The question is which biaxial strain in the (001) plane brings the strain normal to the plane of Y2ZnRh (P4/mmm) to 4.46 % within 0.30 %. I calculate this with MACE-MPA-0 in MACE. The available settings are -3, -1.5, +1.5 and +3 %, and I have no runs between them.

The first run, at +3 %, gives −2.42 %. So far the result is too low, and a crystal that is stretched in a plane usually gets thinner across it. I therefore tried +1.5 % next and got −1.38 %.

That moved in the right direction but fell short, so the next run is at −1.5 %, further on, with 1.84 %. The last two runs, joined by a straight line, point to about −3.9 %. I take −3 % as the nearest setting and obtain 4.28 %. It meets the target of 4.46 % within the tolerance, so I made no further runs.

Here is the complete set of runs, in the sequence in which I performed them.

```
strain (%)	normal strain (%)
3	-2.42
1.5	-1.38
-1.5	1.84
-3	4.28
```